A band gap of 3.23 eV, within 0.01 eV, was sought for Si3GeC4 (P3m1) by varying the strain along [0001] under uniaxial stress. All runs were performed with GLLB-SC in GPAW. Prior to these calculations, the structures were relaxed with PBEsol. Runs are restricted to the settings -1.5, -0.75, 0, +0.75 and +1.5 %.

At +0.75 %, the first calculation yielded 3.28 eV. As the value was too high and the direction of change was not yet known, a second run was made at -0.75 %. It gave 3.36 eV. According to a straight line through the two latest results, the target lies at about +1.69 %. At +1.5 %, the nearest possible setting, 3.23 eV was obtained. With this, the target was reached to within the tolerance after three runs in total.